Finding the biaxial strain in the (0001) plane at which BaTiO3 (R3m) reaches a target minimum direct gap

The minimum direct gap of BaTiO3 (R3m) is to be brought to 3.011 eV, within 0.020 eV, by choosing the biaxial strain in the (0001) plane. The calculations use FLEUR with PBE. All structures used here had first been relaxed with PBEsol. Calculations can be done at 0, +1.5, +3 and +4.5 % and at no other setting.

At 0 %, the first run gives 2.693 eV. A value that is too low at the outermost setting leaves a single direction open. The search therefore continues with +3 % and obtains 2.998 eV. This agrees with 3.011 eV to within the tolerance, and the search is complete.